**Volume per atom of Bi2SeO2 (I4/mmm) as a function of share of Bi replaced by Sc**

Using CP2K with PBE, we search for the share of Bi replaced by Sc that brings the volume per atom of Bi2SeO2 (I4/mmm) to 17.73 Å³ within 0.20 Å³. The accessible settings are restricted to 0, 25, 50, 75 and 100 %.

At 100 %, the result is 15.02 Å³. The opening run at an extreme setting came out too low, which leaves settings on one side only. At 75 %, the value is 16.37 Å³. The linear estimate is about 50 %. Its nearest available setting, 50 %, returns 17.72 Å³. This satisfies the tolerance, and the search is complete after three runs.

The table below lists every run in chronological order.

| share replaced (%) | volume per atom (Å³) |
|---|---|
| 100 | 15.02 |
| 75 | 16.37 |
| 50 | 17.72 |